This section seeks the share of Pb replaced by Ge at which Mg2Pb (antifluorite) attains an entropy at 298 K of 36.5 J/(K·mol of atoms), to within 0.4 J/(K·mol of atoms), using PET-OMAD-S as implemented in UPET. Calculations are available only at 0, 25, 50, 75 and 100 %, so the answer can be given only in terms of these settings.

The search begins at 75 %, where the calculation yields 32.5 J/(K·mol of atoms). With the value too low and only one point available, it is unclear which way the setting should move, so a further run is made at 25 %, where the result is 36.4 J/(K·mol of atoms). Since this agrees with the target of 36.5 J/(K·mol of atoms) within the tolerance, no further runs are needed.